Calculations with PBEsol in Quantum ESPRESSO are used to find the biaxial strain in the (111) plane at which Ru (fcc) has a density of 12.33 g/cm³, within 0.02 g/cm³. Calculations can be performed at -1, -0.5, 0, +0.5 and +1 % only.

The first run, at 0 %, gives 12.52 g/cm³. +1 % is chosen next because the value is too high and stretching a crystal usually lowers its density. The calculation returns 12.34 g/cm³. The result matches the target 12.33 g/cm³ within the tolerance, so no further runs are needed.